Among crystals of space group R-3m, a crystal with the wanted volume per atom

Among 11 crystals of space group R-3m, we look for one whose volume per atom comes to 22.967 Å³, with a tolerance of 0.700 Å³. We compute the volume per atom candidate by candidate, using r2SCAN+rVV10 in VASP 6.6.1.

Before the search, we collect the known mean atomic mass of every candidate in a table.

| candidate | mean atomic mass (u) |
|---|---|
| NaTlS2 | 72.9 |
| ZrTiC2 | 40.8 |
| NaSn2As2 | 82.1 |
| NaTlO2 | 64.8 |
| GePb3Se4 | 126.3 |
| SnPbCl4 | 78.0 |
| Bi2Te2S | 141.0 |
| Pb4P2Te2S5 | 100.5 |
| NiBr2 | 72.8 |
| NaTlSe2 | 96.3 |
| GeSnN2 | 54.8 |

To choose the next candidate, I rely on earlier results for crystals of space group R-3m: those with a higher mean atomic mass mostly have a larger volume per atom. For the first candidate, NaTlSe2, we obtain 24.943 Å³. Since the last value is too high, the next candidate is NaSn2As2, with a lower mean atomic mass of 82.1 u. We obtain 25.432 Å³. For NaSn2As2, the result departs from the target, which the rule of thumb does not predict. Other factors besides the mean atomic mass play a role, so we continue. To bring the result down, we look for a crystal with a lower mean atomic mass. NiBr2, at 72.8 u, gives 23.392 Å³. The result falls within the tolerance, so this is the crystal the search is after.